The question addressed was which of 11 crystals that contain phosphorus would have a minimum direct gap of 0.93 eV with a tolerance of 0.07 eV. Calculations with r2SCAN in GPAW were performed on one candidate at a time. Earlier calculations had already provided the volume per atom for each candidate, as shown below.

```
candidate,structure,volume per atom (Å³)
Al4SbP3,Amm2,22.59
Ga2AsP,P-4m2,21.69
Ga2SbP,P-4m2,24.39
ZnP2,P2_1/c,19.56
Zn2SiGeP4,Pc,19.40
B2PN,P3m1,8.79
Mg2PBr,P-6m2,24.45
AlIn2As2P,I-4m2,25.57
B2AsP,P-4m2,12.66
Sc2AsPO8,I-4m2,11.10
B6P,R-3m,8.71
```

In earlier results for crystals that contain phosphorus, crystals whose volume per atom was larger mostly had a smaller minimum direct gap. Candidates were chosen with this in mind.

1. For B6P, the first candidate, the calculated minimum direct gap was 2.74 eV.
2. As the value exceeded the target, the next candidate was Zn2SiGeP4, whose volume per atom was larger at 19.40 Å³. The result was 1.62 eV.
3. To lower the result, a candidate with a larger volume per atom was selected, namely Al4SbP3 (22.59 Å³). It gave 0.89 eV.

With this result the search was complete, as the crystal met the target.